## Searching films that contain oxygen for a given ionisation energy

Problem: find a crystal among 10 films that contain oxygen with an ionisation energy of 6.277 eV, within 0.200 eV. Method: calculate the ionisation energy with PBEsol+U in SIESTA 5.4.2, candidate by candidate. The structures used here come from an earlier relaxation with PBEsol. Earlier calculations give the band gap of each candidate, as listed in the table below.

<table>
<tr><th>candidate</th><th>crystal structure</th><th>film</th><th>band gap (eV)</th></tr>
<tr><td>TiGe2O6(001)</td><td>C2</td><td>5.8 Å</td><td>2.498</td></tr>
<tr><td>MgTi2O5(001)</td><td>Cmcm</td><td>10.0 Å</td><td>2.746</td></tr>
<tr><td>TiO2(001)</td><td>Pnma</td><td>13.5 Å</td><td>3.051</td></tr>
<tr><td>Li2MnO2(0001)</td><td>P-3m1</td><td>10.5 Å</td><td>1.893</td></tr>
<tr><td>Cs2CuAuO2(010)</td><td>C2/m</td><td>5.8 Å</td><td>1.507</td></tr>
<tr><td>ZrTiO4(010)</td><td>P2/c</td><td>5.1 Å</td><td>3.910</td></tr>
<tr><td>ScInCu2O4(010)</td><td>C2/m</td><td>8.1 Å</td><td>0.982</td></tr>
<tr><td>BaSrTiSnO6(100)</td><td>I-4</td><td>11.3 Å</td><td>2.448</td></tr>
<tr><td>HfTiO4(100)</td><td>Pmn2_1</td><td>7.8 Å</td><td>4.168</td></tr>
<tr><td>TiSiO4(100)</td><td>Cmmm</td><td>6.2 Å</td><td>3.603</td></tr>
</table>

The choice is guided by earlier results for films that contain oxygen, in which a larger band gap mostly comes with a higher ionisation energy.

For the first candidate, MgTi2O5(001), the calculation gives 5.811 eV. This is too low, so the next candidate should have a larger band gap: TiO2(001), with 3.051 eV. It gives 6.191 eV. This is the crystal we were looking for, so the search ends here.